### Target mean nearest-neighbour distance for HfNbAlC (P-3m1): search over strain along [0001] under uniaxial stress

For HfNbAlC (P-3m1), the strain along [0001] under uniaxial stress giving a mean nearest-neighbour distance of 2.408 Å within 0.001 Å is located by calculations with PBE in CP2K 2026.2. Runs can be performed at -1.5, 0, +1.5 and +3 %, and at no other setting.

At 0 %, the first run yields 2.395 Å. It is known that stretching a crystal usually moves its atoms apart. As the value was too low, the search moved to +1.5 %, and the result was 2.401 Å. A linear estimate based on the last two runs points to about +3.3 %, and the nearest available setting, +3 %, yields 2.408 Å. The result agrees with the target of 2.408 Å within the tolerance, so no further runs were made.